Using RPBE in SIESTA 5.4.2, we went through 15 crystals that contain aluminium one candidate at a time, looking for one with a density of 6.0 g/cm³, within 0.1 g/cm³. For guidance we list the known mean atomic mass of each candidate:

| candidate | mean atomic mass (u) |
|---|---|
| AlIn2N3 (Cmc2_1) | 49.8 |
| Ga3AlAs4 (P3m1) | 67.0 |
| AlGaIn2O6 (R3) | 42.2 |
| AlCoNiIr (F-43m) | 84.2 |
| AlInBi2 (R3m) | 139.9 |
| Al5AgS8 (F-43m) | 35.7 |
| AlIn2As3 (P3m1) | 80.2 |
| VAlCd4O8 (P2/m) | 46.8 |
| Al2Ni (Immm) | 37.6 |
| LaAl4 (I4/mmm) | 49.4 |
| Al2Ni (I4/mmm) | 37.6 |
| Al2SbAs (P-4m2) | 62.7 |
| Al5As3P2 (R3m) | 42.2 |
| SrCaAl4Si4 (P2/m) | 34.8 |
| AlF3 (R-3c) | 21.0 |

Among crystals that contain aluminium, a higher mean atomic mass has mostly gone together with a higher density in earlier results. This trend guides which candidate we try next.

The search starts with AlCoNiIr, which gives 10.9 g/cm³. To bring the result down, we pick a crystal with a lower mean atomic mass, namely AlF3 (21.0 u), and obtain 2.9 g/cm³. The last two results, joined by a straight line, suggest a mean atomic mass of about 45.5 u. Among the remaining crystals, VAlCd4O8 with 46.8 u is closest. Its result is 6.3 g/cm³. The value lies above the target, so we move to AlGaIn2O6, whose lower mean atomic mass of 42.2 u should help. It gives 6.0 g/cm³. This is close enough to 6.0 g/cm³ to satisfy the tolerance, and we take this crystal as the result.